## Which of the crystals that contain aluminium reaches a target formation energy

The aim is to find, among 8 crystals that contain aluminium, a crystal with a formation energy of -0.527 eV/atom within 0.080 eV/atom. Candidates are calculated one after another with SevenNet-l3i5 in SevenNet.

For each candidate, the mean nearest-neighbour distance is already available from earlier calculations.

| candidate | mean nearest-neighbour distance (Å) |
|---|---|
| TiAl2PbO6 (I-42m) | 1.985 |
| Al2AgAuO4 (P-6m2) | 1.990 |
| ZnAl2Ga2Pt (R3m) | 2.553 |
| ScAl2InN4 (Cmmm) | 2.180 |
| Al4Co2NiCuRu4 (C2/m) | 2.523 |
| AlIn2As3 (P3m1) | 2.581 |
| ScAlBi2O6 (C2/m) | 2.000 |
| Li4Al3GaO8 (P1) | 1.840 |

Earlier results for crystals that contain aluminium show that those with a larger mean nearest-neighbour distance mostly have a higher formation energy. This guides the choice of candidates. First in line is ScAlBi2O6, with a calculated value of -2.086 eV/atom. This is too low, so a crystal with a larger mean nearest-neighbour distance is tried next: Al4Co2NiCuRu4, whose mean nearest-neighbour distance is 2.523 Å. It gives -0.354 eV/atom. This is too high, so a crystal with a smaller mean nearest-neighbour distance is tried next: ScAl2InN4, whose mean nearest-neighbour distance is 2.180 Å. It gives -0.818 eV/atom. No match was found. The expected mean nearest-neighbour distance lies between 2.180 Å and 2.523 Å, based on the results collected and on the rule that steered the search. None of the candidates not yet tried falls inside this interval. The one that came closest was Al4Co2NiCuRu4, with -0.354 eV/atom.